# The transverse speed of sound of crystals of space group F-43m and the search for a match

This search runs through 11 crystals of space group F-43m, one calculation at a time, until one has a transverse speed of sound of 2.042 km/s, within 0.100 km/s. All calculations use MACE-MPA-0 in MACE 0.3.16.

The table below gives the mean nearest-neighbour distance for each candidate, taken from earlier calculations.

\begin{tabular}{lr}
\hline
candidate & mean nearest-neighbour distance (Å) \\
\hline
AlNiWMo & 2.634 \\
MnAlFeNi & 2.488 \\
MnAlCoSi & 2.440 \\
Mg4TiSiO8 & 1.853 \\
BaSrZnTeO6 & 2.164 \\
MnCoIrGe & 2.579 \\
MgTaZnRe & 2.739 \\
CaLiZn2 & 2.906 \\
Au4PbBi & 3.041 \\
BaSrTiSnO6 & 2.168 \\
ZnCoRuGe & 2.564 \\
\hline
\end{tabular}

Earlier results for crystals of space group F-43m show that those with a larger mean nearest-neighbour distance mostly have a lower transverse speed of sound. This trend guides the choice among the candidates. For MnAlCoSi, tried first, the transverse speed of sound is 3.907 km/s. The last result lies above the target, which calls for a larger mean nearest-neighbour distance. The candidate Au4PbBi, at 3.041 Å, yields 0.963 km/s. Following a straight line through the latest pair of results gives a mean nearest-neighbour distance of about 2.821 Å. At 2.739 Å, MgTaZnRe is the closest candidate left, and it gives 2.004 km/s. That result lies within the tolerance, which makes this crystal the one being sought. The search ends after three runs.